Which of 10 lead-doped crystals has a change in volume per atom of 3.48 %, within 0.10 %? The change in volume per atom is calculated for one candidate at a time, with LDA in CP2K 2026.2. The following table gives the distance to the site's neighbours of the candidates, as obtained in earlier calculations.

```
candidate   crystal structure                      defect  mean distance to neighbours (Å)
CdP2                   Pna2_1  Pb-doped, cell of 24 atoms                            2.532
Bi3Te2S                 P-3m1  Pb-doped, cell of 36 atoms                            3.141
Ag2BrCl                  R-3m  Pb-doped, cell of 28 atoms                            2.929
InBi              zinc blende  Pb-doped, cell of 32 atoms                            2.962
AlGa2InAs4                 Pm  Pb-doped, cell of 32 atoms                            2.692
GaInSb2                  P3m1  Pb-doped, cell of 36 atoms                            2.855
GaInSbAs                  R3m  Pb-doped, cell of 28 atoms                            2.759
SiBi4Te7                P-3m1  Pb-doped, cell of 48 atoms                            3.154
Ge2Sb2Te5               P-3m1  Pb-doped, cell of 36 atoms                            3.119
In5AgSe8                P-42m  Pb-doped, cell of 28 atoms                            2.803
```

In earlier results for lead-doped crystals, the distance to the site's neighbours and the change in volume per atom mostly move in opposite directions: a larger distance to the site's neighbours goes with a smaller change in volume per atom. This is used to select the next candidate.

Starting with Pb-doped Ag2BrCl, the change in volume per atom is found to be 3.08 %. This is too low, so a crystal with a smaller distance to the site's neighbours is chosen next: Pb-doped GaInSb2, with a distance to the site's neighbours of 2.855 Å. It gives 0.89 %. Against expectation, the result for Pb-doped GaInSb2 is further from the target than before. Other factors besides the distance to the site's neighbours must play a role. We continue. Since the value lies below the target, Pb-doped CdP2 follows, with its smaller distance to the site's neighbours of 2.532 Å. It yields 3.43 %. This crystal is therefore the one that was sought, and the search ends here.